Which share of Ge replaced by C gives SiGe (Pm) a volume per atom of 15.1 Å³, within 1.0 Å³, is the question here, and calculations with GFN1-xTB in tblite settle it. Runs are available at 0, 33.3, 83.3 and 100 % and at no other settings.

At 100 %, the first calculation yields 11.7 Å³. With the first run at the edge of the range and its value too low, every remaining candidate lies on one side. The search turns to 83.3 % and obtains 13.2 Å³. We continue in the same direction to 0 %, since the last step did not go far enough. It gives 23.1 Å³. Since the runs at 0 % and 83.3 % bracket the target, we try 33.3 %, which lies between them, and obtain 18.5 Å³. The search ends without a match. Settings 33.3 % and 83.3 % bracket the target of 15.1 Å³, yet both miss it by more than the tolerance. The nearer result belongs to 83.3 %, at 13.2 Å³, and a straight line through the two results crosses the target at about 65 %.